Screening of bismuth-doped crystals by substitution energy

Calculations with PBE in VASP 6.6.1 were made, one candidate at a time, to find which of 15 bismuth-doped crystals had a substitution energy of 2.68 eV within 0.30 eV.

The candidates, with their distance to the site's neighbours from earlier calculations, were as follows.

```
candidate   crystal structure                                                               defect  mean distance to neighbours (Å)
CaMn2Sb2                P-3m1                                           Bi-doped, cell of 30 atoms                             2.80
Mg4Te2SeS                  Pm                                           Bi-doped, cell of 32 atoms                             2.89
Si2GeSnC2               I-4m2                                           Bi-doped, cell of 30 atoms                             2.31
CdZnS2                  P-4m2  Bi-doped, −1.5% biaxial strain in the (001) plane, cell of 32 atoms                             2.77
Zr2SiGeO8                 I-4                                           Bi-doped, cell of 24 atoms                             2.36
Zr2TiN3                I4/mmm                                           Bi-doped, cell of 30 atoms                             2.39
Mg4P2Se                P4/mmm                                           Bi-doped, cell of 28 atoms                             2.85
Ag3AsS4                 P-43m                                           Bi-doped, cell of 32 atoms                             2.63
TaN                   WC type                                           Bi-doped, cell of 36 atoms                             2.44
Sb4Te3Se3                 P-1                                           Bi-doped, cell of 30 atoms                             3.04
MgCu4Sn                 F-43m                                           Bi-doped, cell of 24 atoms                             3.03
Sn2Pb3SeS4                 Cm                                           Bi-doped, cell of 30 atoms                             2.94
La3Sn              Cu3Au type                                           Bi-doped, cell of 32 atoms                             3.60
Au2S                    Pn-3m                                           Bi-doped, cell of 24 atoms                             2.67
In3SbP2                  P3m1                                           Bi-doped, cell of 24 atoms                             2.87
```

Among bismuth-doped crystals, earlier results had shown that the substitution energy was mostly lower where the distance to the site's neighbours was larger. The candidates were picked with this in mind.

For Bi-doped La3Sn, the first candidate, the substitution energy came out as −0.13 eV.

The result was too low. Next came Bi-doped Sb4Te3Se3, with a smaller distance to the site's neighbours of 3.04 Å, which gave 0.61 eV.

Since the value fell short of the target, Bi-doped CdZnS2, with its smaller distance to the site's neighbours of 2.77 Å, was taken next, giving 2.58 eV.

This crystal met the target within the tolerance, so the search ended here.